### ZnO (wurtzite): the biaxial strain in the (0001) plane that gives a wanted in-plane stress

Question: which biaxial strain in the (0001) plane gives ZnO (wurtzite) an in-plane stress of 2.833 GPa, to within 0.700 GPa? Runs with LAMMPS at the Tersoff level settle it. The calculations are limited to -3, -1.5, +1.5 and +3 %.

At +3 %, the starting value is 6.503 GPa. So far the result is too high, and more stretching needs more tensile stress. The search therefore moves to -1.5 %, with -3.441 GPa. A straight line through the last two runs reaches the target near +1.3 %. The nearest available setting, +1.5 %, gives 3.314 GPa. That is within tolerance, so no further run is needed. The search took three runs.

In order of execution, the runs were as follows.

| strain (%) | in-plane stress (GPa) |
|---|---|
| 3 | 6.503 |
| -1.5 | -3.441 |
| 1.5 | 3.314 |